At which pressure does the density of states near the Fermi level of ZrTi3Si2Ge2 (Pm) reach 0.414 states/eV per atom, within 0.004 states/eV per atom? Calculations with PBE in VASP answer this. The settings available for runs are 0, 4, 8, 12 and 16 GPa, and no others.

The first run, at 0 GPa, gives 0.440 states/eV per atom.
The first run at an extreme setting gave a value that was too high. This leaves settings on one side only. We therefore try 4 GPa. The result is 0.412 states/eV per atom.
This is close enough to the target of 0.414 states/eV per atom. The search is complete.
Between the runs, the interpolated setting for exactly 0.414 states/eV per atom is about 3.71 GPa.